### Screening crystals that contain iridium by Debye temperature

We search 13 crystals that contain iridium for one with a Debye temperature of 345.3 K, within 5.0 K, and calculate the Debye temperature with SevenNet-l3i5 in SevenNet 0.13.0 for one candidate at a time. The table shows the volume per atom of every candidate, taken from earlier calculations.

| candidate | volume per atom (Å³) |
|---|---|
| AgIrRu2 (C2/m) | 14.9 |
| TaIr2MoSi2 (Pmc2_1) | 14.7 |
| CoNiCuIr (P3m1) | 12.3 |
| Ti2Co3Ir3 (R-3m) | 13.4 |
| Ta3NbIr4 (I4/mmm) | 16.2 |
| TaIr3 (Cu3Au type) | 15.2 |
| NiIrSi4 (R-3m) | 14.6 |
| Pd2PtIrSi4 (Pm) | 15.0 |
| CoIrMo (Imma) | 13.8 |
| Ni3IrSi4 (Pm) | 12.9 |
| Al4NiRh2Ir (Pmm2) | 13.4 |
| HfNiIrSi2 (Cccm) | 14.7 |
| NiPt2Ir2 (C2/m) | 14.4 |

The choice follows a trend from earlier results for crystals that contain iridium: where the volume per atom is larger, the Debye temperature is mostly lower.

The first candidate is Pd2PtIrSi4, and its Debye temperature comes out at 266.9 K.

To bring the value up, we take Ti2Co3Ir3, a crystal with a smaller volume per atom of 13.4 Å³. The result is 344.7 K.

This crystal is the one the search looks for, so it ends here.